The question is which of 12 crystals of four elements reaches a volume per atom of 10.2 Å³, give or take 0.7 Å³. Each candidate gets its own MACE-MPA-0+D3(BJ) calculation in MACE. We already have the mean atomic mass for every candidate, listed below.

```
candidate    structure  mean atomic mass (u)
SrHfAl2O6       P4/mmm                  41.6
NbAu3Te3Se         R3m                 143.2
AlGa4InSb6          Cm                  95.9
Y2ZrCdO6        P2_1/c                  47.7
AlIn2As2P           Cm                  72.9
ZnCdSnO4          Pmma                  51.5
Al2Ga4Sb3P3      P-4m2                  65.9
Ba2LaSbO6          R-3                  63.1
Y2Al2InN5          R3m                  41.7
Al2In2AsP3         R3m                  56.4
Li2TaVO6            R3                  34.2
RbLiNb2O6           R3                  37.4
```

For crystals of four elements, a higher mean atomic mass has mostly gone with a larger volume per atom in earlier results, so that's a useful guide here.

The first candidate is ZnCdSnO4, which gives 13.1 Å³.

Too high. Next is RbLiNb2O6, whose mean atomic mass is lower at 37.4 u, and it gives 16.1 Å³.

So RbLiNb2O6 took us further from the target, even though mean atomic mass said otherwise. Mean atomic mass is only a rough guide, and the search continues. Since the result is above the target, we pick Li2TaVO6 with its lower mean atomic mass of 34.2 u. That gives 10.6 Å³.

So the search stops here: this crystal is the one, found after three runs.